# Selection of a crystal from crystals of space group I4mm by its density

Which of 11 crystals of space group I4mm has a density of 2.77 g/cm³, within 0.20 g/cm³? The density is calculated for one candidate at a time, with PBEsol in VASP. The mean atomic mass of each candidate is already known and is listed below.

| candidate | mean atomic mass (u) |
|---|---|
| LaRhGe3 | 91.9 |
| LaAl3Au | 83.4 |
| HCl | 18.2 |
| NiSi | 43.4 |
| ZrAgAu | 132.0 |
| Sn3Se | 108.8 |
| KBr | 59.5 |
| InP | 72.9 |
| SnP | 74.8 |
| RbK2YF6 | 36.7 |
| CdSe | 95.7 |

The choice was guided by earlier results for crystals of space group I4mm, in which the density is mostly higher where the mean atomic mass is higher.

For the first candidate, Sn3Se, a value of 7.38 g/cm³ is found. With the result too high, NiSi is taken next, as its mean atomic mass of 43.4 u is lower. It gives 6.29 g/cm³. The last value lies above the target. Moving to a lower mean atomic mass, HCl (18.2 u) is calculated, and 1.49 g/cm³ is obtained. A straight line through the last two results puts the target at a mean atomic mass of about 24.9 u. Of the remaining candidates, RbK2YF6 comes closest with 36.7 u, and it gives 2.75 g/cm³. The target of 2.77 g/cm³ is matched within the tolerance by this crystal, and the search was closed after four runs.